At which pressure does the volume per atom of Na2Li2SeO (R3m) reach 13.424 Å³, within 0.200 Å³? Calculations with PBEsol in VASP 6.6.1 answer the question. Calculations are available only at 0, 3, 6 and 12 GPa.

A first run at 3 GPa yields 15.388 Å³. So far the value is too high. It is known that pressure lowers the volume per atom, and this points to 6 GPa as the next setting. The calculation there gives 14.560 Å³.

The last two runs, joined by a straight line, point to about 10.1 GPa. The nearest setting on offer is 12 GPa. It gives 13.361 Å³. This meets the target of 13.424 Å³ within the tolerance, which ends the search.